Which biaxial strain in the (001) plane gives CdS (rock salt) a maximum zone-centre phonon frequency without LO shift of 215.6 cm⁻¹ within 4.0 cm⁻¹? Runs with PBEsol in GPAW answer this. Calculations can be run at 0, +1.5, +3 and +4.5 % and at no other settings.

The first run, at 0 %, gives 144.1 cm⁻¹. The first run used the extreme setting, and its value was too low, so only settings on one side remain. Next is +3 %, giving 194.3 cm⁻¹. A straight line through the last two results points to about +4.3 %. The nearest setting, +4.5 %, gives 214.9 cm⁻¹. The search is complete after three runs, as this result lies within tolerance.

The table lists every run in the order performed.

```
strain (%)  max. phonon at Γ, no LO shift (cm⁻¹)
0                                          144.1
3                                          194.3
4.5                                        214.9
```